### Search for a target density of states near the Fermi level among crystals that contain lead

This section searches 12 crystals that contain lead for a crystal with a density of states near the Fermi level of 0.12 states/eV per atom, allowing a deviation of 0.01 states/eV per atom. Calculations with PBE in VASP 6.6.1 are carried out for one candidate after another. Before these calculations, the structures had been relaxed with r2SCAN.

The following table gives the known mean atomic mass of every candidate.

```
candidate    structure  mean atomic mass (u)
BePbTeC     I2_12_12_1                  89.0
Hg2SnPbS4         Cmmm                 106.9
SiGe2PbN4          I-4                  54.6
Ge5Pb3              Pm                 123.1
SrNb2PbO6       P4/mmm                  57.7
Si5Pb3            Pmm2                  95.3
Cd2SnPbS4         Cmmm                  84.9
Cd3PbS4          Pm-3m                  84.1
Si7Pb              R3m                  50.5
Si3Ge2PbC2        Amm2                  57.6
AgAuPb3             C2                 185.3
GeSnPb3             Cm                 162.6
```

Earlier results for crystals that contain lead show that those with a higher mean atomic mass mostly have a higher density of states near the Fermi level. This guides the choice of candidates.

1. The first candidate is Ge5Pb3, whose density of states near the Fermi level comes out as 0.31 states/eV per atom.
2. The value exceeds the target. The next choice is Si7Pb, which has a lower mean atomic mass of 50.5 u, and the calculation gives 0.13 states/eV per atom.

Since this result is within the tolerance of the target value, the search among the candidates is complete.